### Screening crystals of space group Pmmn that contain oxygen for a target band gap

The search covers 11 crystals of space group Pmmn that contain oxygen and looks for a band gap of 5.0 eV within 0.1 eV. Each candidate is calculated in turn with LAK in VASP. Crystal structures come from a prior relaxation with r2SCAN.

The following table gives the mean atomic mass of every candidate, known in advance.

```
candidate  mean atomic mass (u)
LiMnO2                    23.47
CaCu2O3                   35.86
NaV2O5                    25.61
RbV2O5                    33.42
LiV2O5                    23.60
Nb2O5                     37.97
SiGeSn2O8                 38.84
HfGeO4                    52.52
ZrHfO4                    55.62
Ta2O5                     63.13
HfTiO4                    48.39
```

Within crystals of space group Pmmn that contain oxygen, candidates with a higher mean atomic mass have mostly shown a larger band gap in earlier results, which directs the selection. Nb2O5 comes first and gives 2.8 eV. Since the value is too low, the next candidate is ZrHfO4, whose mean atomic mass is higher (55.62 u). Result: 4.9 eV. The target is met by ZrHfO4 with 4.9 eV, after two runs.